# Which of the crystals of space group R3m has the volume per atom I need

Among 11 crystals of space group R3m, I wanted one with a volume per atom of 12.055 Å³, to within 0.700 Å³. The volume per atom was calculated with PET-MAD-S 1.6 in UPET for one candidate at a time. The candidates, with their known mean atomic mass:

| candidate | mean atomic mass (u) |
|---|---|
| AlCu2Ag2 | 74 |
| Li7AgAuN3 | 33 |
| KNa2Au3Sb2 | 115 |
| KTaS3 | 63 |
| ZrHfCN | 74 |
| Mg3Cd4Te6Se | 98 |
| NbTlGeC | 95 |
| Re3MoTe4S4 | 108 |
| In5SbAsP3 | 86 |
| TaVCN | 64 |
| CoIrRu2Si8 | 56 |

Among crystals of space group R3m, a higher mean atomic mass has mostly gone with a larger volume per atom in earlier results, so I let that guide which candidate to try.

First candidate: In5SbAsP3, with 27.919 Å³. Too high. I moved to Li7AgAuN3, whose mean atomic mass is lower at 33 u, and got 11.565 Å³. That is close enough to 12.055 Å³, so the search ends with this crystal.